The volume per atom of Ti3TaAl2C2 (P3m1) depends on the biaxial strain in the (10-10) plane, and the task is to find the setting at which it equals 14.10 Å³ within 0.02 Å³. All calculations use r2SCAN in VASP. The calculations are possible at the settings -0.75, 0, +0.75 and +1.5 % and at no others.

The first calculation, at 0 %, gives 13.95 Å³. Stretching a crystal usually gives it more volume, as is known from physics. With the current value too low, this fixes the side on which the next setting lies, and +1.5 % was therefore run. Its result was 14.28 Å³.

The last two runs define a straight line that crosses the target at about +0.68 %. Of the available settings, +0.75 % is closest, and it yields 14.11 Å³. This meets the target: at +0.75 % the result is 14.11 Å³, close enough to 14.10 Å³. The search took three runs.

The following table gathers the runs described above and gives them in the order in which they were done.

| strain (%) | volume per atom (Å³) |
|---|---|
| 0 | 13.95 |
| 1.5 | 14.28 |
| 0.75 | 14.11 |